Here is how I found the biaxial strain in the (0001) plane at which ZrHf2CN (R3m) has a volume per atom of 14.066 Å³, to within 0.010 Å³. All runs were done with PBEsol in VASP 6.6.1. I should add that I can only run the calculations at -1.5, -1, -0.5 and 0 % and at nothing in between.

The first setting was -1 %, with a result of 14.160 Å³. The value so far was too high, and since stretching a crystal usually gives it more volume, the next setting had to lie on the side that corrects this. I chose -1.5 %, which gave 14.061 Å³. Since this lies within the tolerance, the search was complete after two runs.